**Step by step: choosing the share of Zn replaced by Cd for a wanted mean nearest-neighbour distance in ZnO (wurtzite)**

In this example we wanted to know at which share of Zn replaced by Cd the mean nearest-neighbour distance of ZnO (wurtzite) reached 2.012 Å, within 0.003 Å. We answered this with r2SCAN calculations in the unnamed code. We could only run calculations at 0, 33.3, 50, 83.3 and 100 %, so we limited the search to these settings.

We began with a run at 83.3 %, which gave 2.098 Å. Too high. One run did not tell us the direction, so we made a second one at 100 % and got 2.190 Å. Because the last step went the wrong way, we turned around and tried 50 %. The result was 2.021 Å. Still short of the target, we kept going in the same direction to 0 %. The result was 1.970 Å. Between 0 % and 50 % the value had crossed the target. A run at 33.3 %, between the two, gave 2.005 Å. Neither 33.3 % nor 50 % gave a result within the tolerance, although the target of 2.012 Å fell between them, and no setting lay between these two. The best we could do was 33.3 %, at 2.005 Å. Drawing a straight line between the two results, we estimated that the target would be reached at about 41 %.